Which biaxial strain in the (001) plane gives ZnCd2SnO4 (Pm) the wanted mean nearest-neighbour distance

The goal is the biaxial strain in the (001) plane that brings the mean nearest-neighbour distance of ZnCd2SnO4 (Pm) to 2.0536 Å, with a tolerance of 0.0010 Å. The runs use r2SCAN+D3(BJ) in VASP. For this question, the workflow performs runs at -2.4, -1.2, 0, +1.2 and +2.4 % and at no intermediate setting.

A first run at −1.2 % returns 2.0426 Å.

The value so far is too low. Since stretching a crystal usually moves its atoms apart, the search moves to 0 %, which gives 2.0477 Å.

A linear estimate from the last two runs puts the target near +1.4 %. We run at +1.2 %, the closest available setting, and obtain 2.0537 Å.

The target of 2.0536 Å is met within the tolerance, so no further run is needed.

For reference, the following table lists the runs described above in chronological order.

\begin{tabular}{lr}
\hline
strain (\%) & mean nearest-neighbour distance (Å) \\
\hline
-1.2 & 2.0426 \\
0 & 2.0477 \\
1.2 & 2.0537 \\
\hline
\end{tabular}